The target is a mean nearest-neighbour distance of 2.615 Å for Ga2InSb2As (P3m1), with a tolerance of 0.002 Å. Runs with PBEsol in VASP 6.6.1 are made at different values of the biaxial strain in the (11-20) plane until it is met. Runs can be carried out at -0.5, 0, +0.5 and +1 %, and at no other setting.

A first run at 0 % gives 2.618 Å. Because stretching a crystal usually moves its atoms apart, the search can respond to a value that is too high in a definite way. It continues with -0.5 %. That run gives 2.609 Å. The settings -0.5 % and 0 % are neighbours, and their results enclose the target of 2.615 Å. Both fall outside the tolerance. Of the two, 0 % is closer, with 2.618 Å. The target would be reached at about -0.17 % on a straight line between them.